# Search among crystals of space group P-4m2 for a given minimum optical phonon frequency

This entry records a search among 12 crystals of space group P-4m2 for one with a minimum optical phonon frequency of 96.83 cm⁻¹, to within 3.00 cm⁻¹. Candidates are calculated one after another using PET-OMat-S in UPET. The candidates and their bulk modulus, as obtained in earlier calculations, are as follows.

| candidate | bulk modulus (GPa) |
|---|---|
| NiPd2IrGe2 | 161.5 |
| Si3Ge | 79.9 |
| GaInSb2 | 38.7 |
| Mn3Co3Si2 | 126.8 |
| La2CoCuSb4 | 64.9 |
| La2FeCoSi2 | 70.8 |
| Li2TiCoAs2 | 58.0 |
| Li2FeTe2 | 24.6 |
| Y2FeRuSi2 | 92.2 |
| ZrNbO4 | 163.1 |
| Al3CuAs2Se2 | 65.3 |
| LuMgZn3In3 | 49.2 |

In earlier work on crystals of space group P-4m2, crystals with a higher bulk modulus have mostly shown a higher minimum optical phonon frequency. The next candidate is chosen with this in mind. The first calculation, for LuMgZn3In3, yielded 47.51 cm⁻¹. Too low. Following the rule of thumb, Mn3Co3Si2 was chosen next for its higher bulk modulus of 126.8 GPa, and it gave 119.75 cm⁻¹. Drawing a straight line through the previous two results pointed to a bulk modulus of about 102.2 GPa. Among those left, Y2FeRuSi2 (92.2 GPa) was closest. Its result was 121.62 cm⁻¹. For Y2FeRuSi2, the result moved in the wrong direction. This shows that the bulk modulus is not all that matters. The search continues with the remaining candidates. As the value is too high, the search moved to a lower bulk modulus, choosing Li2TiCoAs2 (58.0 GPa). The calculation gave 95.19 cm⁻¹. The result matches the target of 96.83 cm⁻¹, so this is the crystal that was looked for. The search took four runs.